Searching among crystals of space group R3 for a prescribed minimum direct gap

To identify which of 12 crystals of space group R3 reaches a minimum direct gap of 3.87 eV within 0.10 eV, the minimum direct gap is calculated candidate by candidate with HSE06 as implemented in VASP. The crystal structures had previously been relaxed with PBE. Each candidate's mean atomic mass, already known, is given in the table below.

<table>
<tr><th>candidate</th><th>mean atomic mass (u)</th></tr>
<tr><td>AlFe2BiO6</td><td>44.36</td></tr>
<tr><td>TiCd2GeO6</td><td>44.13</td></tr>
<tr><td>LaGaB2O6</td><td>32.62</td></tr>
<tr><td>Ge3Sn3N8</td><td>49.01</td></tr>
<tr><td>Ti2AgSbO6</td><td>42.14</td></tr>
<tr><td>LuSc2AlO6</td><td>38.79</td></tr>
<tr><td>ScAlBi2O6</td><td>58.59</td></tr>
<tr><td>LaY2ScO6</td><td>45.77</td></tr>
<tr><td>Mg2ZrHfS6</td><td>51.07</td></tr>
<tr><td>Mg2HfGeO6</td><td>39.57</td></tr>
<tr><td>Si3Ge3N8</td><td>29.59</td></tr>
<tr><td>CaSc2SnO6</td><td>34.47</td></tr>
</table>

For crystals of space group R3, it is known from earlier results that the minimum direct gap is mostly smaller where the mean atomic mass is higher. This relation served as a guide in the search.

The first crystal examined is AlFe2BiO6, and its minimum direct gap is 2.67 eV. To raise the result, a crystal with a lower mean atomic mass is selected: LuSc2AlO6 (38.79 u). Its calculation yields 6.37 eV. The last two results, joined by a straight line, indicate a mean atomic mass of approximately 42.55 u. The candidate closest to this, Ti2AgSbO6 (42.14 u), gives 3.89 eV. The target of 3.87 eV is reached within the tolerance, and the search was completed after three runs with this crystal.